**On the strain along [0001] under uniaxial stress required for a chosen band gap in Gd2SeO2 (P-3m1)**

At which strain along [0001] under uniaxial stress does the band gap of Gd2SeO2 (P-3m1) come to 1.225 eV, within 0.008 eV? This question is addressed by PBEsol calculations performed with the unnamed plane-wave code. Runs are available exclusively at -0.75, 0, +0.75 and +1.5 %, and no intermediate settings were examined.

The first calculation, at +1.5 %, gives 1.169 eV. With the extreme setting yielding an insufficient value in the first run, the remaining candidates all lie on a single side. The subsequent calculation at +0.75 % returns 1.224 eV. This value meets the target within the tolerance, and no further calculations are required.